The task is to find the strain along [001] under uniaxial stress at which the mean nearest-neighbour distance of Sr2MnCoO5 (P4/mmm) reaches 2.0914 Å, within 0.0010 Å. This is determined by calculations with revPBE in SIESTA. Runs are limited to -1.2, 0, +1.2 and +2.4 %.

The search starts at −1.2 %, with a result of 2.0705 Å. The current result is too low. Since stretching a crystal usually moves its atoms apart, the next run uses 0 %, on the side this indicates. It gives 2.0774 Å.

A linear estimate from the last two points puts the target near +2.4 %. The run at +2.4 %, the closest available setting, gives 2.0909 Å. This meets the target of 2.0914 Å within the tolerance, and the search stops here.